**Which of the films that contain gallium has the wanted ionisation energy**

Which of 8 films that contain gallium has an ionisation energy of 6.60 eV, within 0.07 eV? The ionisation energy is calculated for one candidate at a time with RPBE+D3 in GPAW 26.7.0. The crystal structures had been relaxed with PBE before these calculations. Earlier calculations give the band gap of each candidate. They are listed below.

| candidate | crystal structure | film | band gap (eV) |
|---|---|---|---|
| Ga5Sb2As2P(100) | Imm2 | 8.3 Å | 1.036 |
| Al2GaAsP2(010) | Imm2 | 7.9 Å | 1.277 |
| AlGaInP3(11-20) | P3m1 | 6.0 Å | 0.714 |
| Al2GaAs2P(010) | Imm2 | 12.0 Å | 1.174 |
| AlGa3O6(100) | – | 12 Å, Al at the surface | 2.453 |
| GaInAsN(11-20) | P3m1 | 3.7 Å | 1.504 |
| Ga2O3(100) | – | 12 Å, Ga at the surface | 2.083 |
| Ga3InO6(100) | – | 12 Å, In at the surface | 2.103 |

The choice is guided by earlier results for films that contain gallium. In these, a larger band gap mostly comes with a higher ionisation energy.

1. The first run is for Al2GaAsP2(010). Its ionisation energy is 5.24 eV.
2. Below the target. The search turns to Ga3InO6(100), whose band gap is 2.103 eV, a larger value. Its result is 6.58 eV.

The crystal meets the target. No further candidates are needed.